Our question concerns AlP (zinc blende): what share of Al replaced by Ga brings its lattice parameter a to 5.465 Å, give or take 0.002 Å? To find out, we run PBEsol calculations in the unnamed code. Keep in mind that runs are available only at 0, 25, 50, 75 and 100 %, so the answer has to be one of these values.

The first calculation, at 0 %, yields 5.471 Å. Since the first run already sat at an end of the range and came out too high, the search can only move the other way. 25 % gives 5.464 Å. Since the value now falls within the tolerance, no further runs are needed, and the search finishes after two runs. Interpolated between the runs, the setting for exactly 5.465 Å comes out at around 21.4 %.